### A target substitution energy among point defects in crystals that contain titanium

The question here is which of 12 point defects in crystals that contain titanium has a substitution energy of 7.8 eV, within 0.4 eV. The substitution energy is calculated for one candidate at a time with r2SCAN+D3(BJ) in the unnamed code. For each candidate, the distance to the site's neighbours is known from previous calculations. The values are as follows.

```
candidate   crystal structure                                                               defect  mean distance to neighbours (Å)
TiAl2O5                  Cmcm                                           Cd-doped, cell of 48 atoms                           2.1686
TiTaMo2S8                Pmm2                                            P-doped, cell of 48 atoms                           2.3196
Ti4Bi2O11                C2/m                                           Se-doped, cell of 34 atoms                           2.4860
Ti                     P6/mmm                                           Sc-doped, cell of 36 atoms                           2.9858
Hf2TiC3                I4/mmm                                            N-doped, cell of 30 atoms                           2.2751
ZrHfTiS6                 P3m1                                            P-doped, cell of 36 atoms                           2.5656
Ti2SiGe                  Pmmm  Ga-doped, −1.2% biaxial strain in the (100) plane, cell of 32 atoms                           2.7576
TiO2                 I4_1/amd                                           Cu-doped, cell of 54 atoms                           1.9170
TiS3                   P2_1/m                                            P-doped, cell of 32 atoms                           2.5756
TiTe2               CdI2 type                                           Sc-doped, cell of 27 atoms                           2.8552
SrCaTi2O6               I-42m                                           Ba-doped, cell of 40 atoms                           2.7840
Hf2TiTaSe8               C2/m                                            P-doped, cell of 36 atoms                           2.4760
```

In earlier results for point defects in crystals that contain titanium, crystals whose distance to the site's neighbours is larger mostly have a substitution energy that is lower, which serves as a guide for the selection.

1. Beginning with Cu-doped TiO2, the workflow obtains a substitution energy of 10.5 eV.
2. With the last result too high, Cd-doped TiAl2O5 is chosen next for its larger distance to the site's neighbours of 2.1686 Å. Its calculation gives 8.0 eV.

The result matches the target of 7.8 eV within the tolerance, so the search stops with this crystal.